At what biaxial strain in the (001) plane does the volume per atom of SiO2 (rutile) come to 7.10 Å³, within a tolerance of 0.02 Å³? This is settled by calculations at the non-SCC DFTB level in DFTB+. Calculations are, however, available only at -3, -2, -1 and 0 %, so the answer must be drawn from these settings alone.

The calculation at -1 % returns 7.34 Å³. -2 % is the setting taken next. The reasoning is straightforward: the value is at present too high, and stretching a crystal usually gives it more volume. At -2 % the calculation gives 7.21 Å³. A linear estimate from the last two points places the target near -2.8 %, so the next run is at -3 %, the closest setting available. It gives 7.10 Å³. The search ends at -3 %, which gives 7.10 Å³ and thus meets the target of 7.10 Å³. It required three runs.